**Picking out one of the crystals that contain antimony by its Young's modulus**

The search covers 10 crystals that contain antimony, looking for a Young's modulus of 42.82 GPa within 5.00 GPa, and each candidate is calculated individually with MACE-MPA-0 in MACE. The candidates and their volumes per atom, as obtained in earlier calculations, are as follows:

<table>
<tr><th>candidate</th><th>structure</th><th>volume per atom (Å³)</th></tr>
<tr><td>GdMn2Sb2</td><td>P-3m1</td><td>24.5</td></tr>
<tr><td>Hg3Sb2P4</td><td>P-43m</td><td>26.6</td></tr>
<tr><td>ZnCdSn2Sb4</td><td>Ama2</td><td>34.2</td></tr>
<tr><td>Be2GeSnSb4</td><td>I-4</td><td>27.2</td></tr>
<tr><td>Pd4Bi3Sb</td><td>P-6m2</td><td>22.7</td></tr>
<tr><td>Bi5Sb3</td><td>R3m</td><td>35.4</td></tr>
<tr><td>NiSb</td><td>NiAs type</td><td>17.7</td></tr>
<tr><td>In6SbAs5</td><td>P31m</td><td>30.7</td></tr>
<tr><td>B12SbP</td><td>R3m</td><td>9.8</td></tr>
<tr><td>Li6BiSb</td><td>P4/mmm</td><td>18.3</td></tr>
</table>

The choice of candidates is guided by earlier results for crystals that contain antimony, in which a larger volume per atom has mostly gone together with a lower Young's modulus.

The first candidate is Pd4Bi3Sb, and its Young's modulus comes out at 65.92 GPa. As the result lies above the target, the search continues with GdMn2Sb2, where the volume per atom is larger at 24.5 Å³, and obtains 46.21 GPa. This crystal fits the requirement, so no further candidates need to be checked.